One of 11 crystals that contain antimony is to be identified whose minimum direct gap comes to 0.7 eV, within 0.1 eV. The candidates are calculated in turn with LDA in SIESTA 5.4.2. Before these calculations, the structures were relaxed with PBE. For all candidates the mean atomic mass is available in advance. It is listed below.

| candidate | structure | mean atomic mass (u) |
|---|---|---|
| B2SbAs | R3m | 54.58 |
| GaAlSb2 | Cm | 85.06 |
| CoSbS | P2_13 | 70.92 |
| Al3SbAs2 | P3m1 | 58.76 |
| Y2BiSbO7 | Imma | 56.41 |
| ScPb2SbO6 | P4/mmm | 67.71 |
| AlGa2SbAs2 | Cm | 73.01 |
| Al2GaSb3 | P3m1 | 81.49 |
| AlGaSbP | R3m | 62.36 |
| Al3SbAs2 | Imm2 | 58.76 |
| Al6SbAs4P | Cm | 51.19 |

In earlier results for crystals that contain antimony, the mean atomic mass and the minimum direct gap mostly move in opposite directions, a higher mean atomic mass corresponding to a smaller minimum direct gap. This trend directs the search.

The first candidate is Y2BiSbO7, whose minimum direct gap comes out as 2.7 eV. This is too high, so a crystal with a higher mean atomic mass is taken next: Al2GaSb3, with a mean atomic mass of 81.49 u. It gives 0.3 eV. This is too low, so a crystal with a lower mean atomic mass is taken next: AlGa2SbAs2, with a mean atomic mass of 73.01 u. It gives 0.2 eV. Against the expected tendency, AlGa2SbAs2 lies further from the target than the previous candidate. The mean atomic mass is thus not the only factor, and the search goes on. Being below the target, the result points to a crystal with a lower mean atomic mass. For ScPb2SbO6, with 67.71 u, the calculation gives 2.0 eV. By a linear estimate, the target corresponds to a mean atomic mass of about 71.54 u. The candidate nearest to this, CoSbS at 70.92 u, yields 0.7 eV. This is the crystal that was looked for, and the search stops here.